Finding the biaxial strain in the (0001) plane that gives Ca6MgTl (R-3m) a chosen strain normal to the plane

The task is to find the biaxial strain in the (0001) plane at which the strain normal to the plane of Ca6MgTl (R-3m) reaches 1.096 %, within 0.080 %. We answer this with r2SCAN calculations in VASP 6.6.1. The workflow can run calculations only at -3, -1.5, +1.5 and +3 %.

Our first setting is +1.5 %. The result is −0.310 %.

So far the result is too low, and a crystal that is stretched in a plane usually gets thinner across it. The search therefore moves to −3 %, on the side that corrects this, and obtains 1.056 %. This meets the target within the tolerance, and the search is complete after two runs.